For SrTiO3 (R-3), the question is which biaxial strain in the (10-10) plane yields a density of 4.465 g/cm³, within 0.010 g/cm³. The answer is sought through vdW-DF-cx calculations performed with SIESTA. Results can be obtained at -1.5, 0, +1.5 and +3 %. Intermediate or additional settings are not available.

At −1.5 %, the initial calculation yields 4.710 g/cm³. At this stage the result is too high. It is known that stretching a crystal usually lowers its density. The search therefore moves to 0 %, where the value is 4.624 g/cm³. The straight line through the previous two results meets the target at about +2.8 %. Taking the nearest available setting, +3 %, the value obtained is 4.459 g/cm³. With this result inside the tolerance, the search stops.